### Finding the share of Au replaced by Pd that gives Au (fcc) a chosen density

The density of Au (fcc) is to be brought to 13.30 g/cm³, within 0.30 g/cm³, by choosing the share of Au replaced by Pd. PBE calculations in VASP are used. Calculations are available only at 0, 25, 50, 75 and 100 %.

At 25 %, the first result is 16.79 g/cm³.

This exceeds the target. A second run is needed to find the direction. At 0 %, the value is 18.23 g/cm³.

A straight line through the last two runs reaches the target at about 86 %. The nearest available setting is 75 %. It gives 13.45 g/cm³.

The value is within the tolerance of the target, so the search stopped.

A full list of the runs follows. The table keeps the order in which they were made.

```
share replaced (%)	density (g/cm³)
25	16.79
0	18.23
75	13.45
```